The question here is at which strain along [100] under uniaxial stress the mean nearest-neighbour distance of LiGaO2 (P4/mmm) reaches 1.942 Å, within 0.001 Å. We answer it with PBE calculations in CP2K 2026.2. Only the settings -3.6, -2.4, -1.2 and 0 % were available for the runs.

A first calculation at -2.4 % gives a value of 1.939 Å. That result is too low. To see which direction raises it, a second run is made at -3.6 %, giving 1.942 Å. This is within the tolerance of the target, so the search ends here.